### The band gap across crystals of four elements: a search for a set value

This search looks for a crystal with a band gap of 6.14 eV, within 0.20 eV, among 12 crystals of four elements. Each candidate is calculated separately with HSE06@PBE as implemented in GPAW. Before these calculations, all structures were relaxed with PBEsol. The mean atomic mass of each candidate is already known and is listed below.

\begin{tabular}{lr}
\hline
candidate & mean atomic mass (u) \\
\hline
AlIn2SbP2 (I-4m2) & 73.39 \\
AlGa3In8P12 (P1) & 63.60 \\
AlGa2In3P6 (C2) & 58.06 \\
K8SiSn3O12 (Pm) & 37.04 \\
CsAgClF (P4/mmm) & 73.81 \\
Mg3Cd3SeS5 (P3m1) & 54.12 \\
Mg2Ge3Sn3O8 (Pm) & 46.91 \\
ZnGeAsP (P-4) & 60.98 \\
Mg6TeSeS4 (R3) & 40.05 \\
Cs2CdTe2O6 (R-3m) & 66.31 \\
BaGa2Si2O8 (P-3) & 35.46 \\
RbNaBeF4 (P6\_3) & 27.64 \\
\hline
\end{tabular}

For crystals of four elements, earlier results indicate that the band gap is mostly smaller where the mean atomic mass is higher. This trend is used to select the next candidate.

For the first candidate, Cs2CdTe2O6, the band gap comes out as 4.79 eV.

This is below the target, so a crystal with a lower mean atomic mass is taken next: AlGa2In3P6, with a mean atomic mass of 58.06 u. It gives 2.01 eV.

Against the rule of thumb, AlGa2In3P6 lies further from the target than the previous candidate. The mean atomic mass is therefore not the only factor, and the search goes on. Since the value falls short of the target, the search moves to a lower mean atomic mass and takes RbNaBeF4 (27.64 u). Its result is 8.42 eV.

A straight line through the last two results places the target at a mean atomic mass of about 38.46 u. Of the remaining candidates, K8SiSn3O12 comes closest, at 37.04 u, and gives 3.93 eV.

From the last two results, a linear estimate locates the target at a mean atomic mass of about 32.41 u. BaGa2Si2O8, at 35.46 u, is the closest candidate left and gives 6.10 eV.

The result agrees with the target of 6.14 eV within the tolerance, and this crystal is therefore the one that was sought.